# Which biaxial strain in the (001) plane brings GeSn (Fmmm) to the target mean nearest-neighbour distance?

This part looks for the biaxial strain in the (001) plane that gives GeSn (Fmmm) a mean nearest-neighbour distance of 2.794 Å, within 0.003 Å. All runs use PBE in Quantum ESPRESSO. Calculations are only available at the following settings: 0, +1.5, +3 and +4.5 %.

To begin with, we calculate at 0 % and get 2.727 Å. The value so far is too low. Since stretching a crystal usually moves its atoms apart, the next setting to try is +1.5 %, which gave 2.751 Å. From a straight line through the two latest points, the target should lie near +4.2 %. At +4.5 %, the nearest available setting, we get 2.793 Å. That falls within the tolerance, which finishes the search after three runs.